The question here is which of 10 crystals that contain cadmium has a band gap of 0.971 eV, within 0.060 eV. The band gap is calculated one candidate at a time with PBEsol in GPAW. Before these calculations, all structures were relaxed with r2SCAN. Each candidate's mean atomic mass, which is known beforehand, is given below.

```
candidate          mean atomic mass (u)
CdPbS2 (P3m1)                      95.9
CdCuAgSnSe4 (I-4)                  89.8
ZnCdC2O6 (R-3)                     29.8
MgCdC2S6 (R-3)                     35.3
Cd3Se2S (Imm2)                     87.9
CdS (zinc blende)                  72.2
MgCd3S4 (I-42m)                    61.2
Cd3BiAs2P (P-6m2)                 103.9
HgCdTe2 (R3m)                     142.1
Cd2Hg2Te3Se (Cm)                  136.0
```

In earlier results for crystals that contain cadmium, crystals with a higher mean atomic mass were mostly found to have a smaller band gap. This is taken into account when selecting the next candidate. Starting with MgCd3S4, we obtain a band gap of 1.490 eV. The result lies above the target. We therefore move to a higher mean atomic mass and calculate Cd3Se2S (87.9 u), which yields 0.575 eV. Following a straight line through the last two results, the target should lie near a mean atomic mass of 76.3 u. The closest remaining candidate, CdS at 72.2 u, gives 0.968 eV. This crystal is the one sought, and the search ends with three runs in total.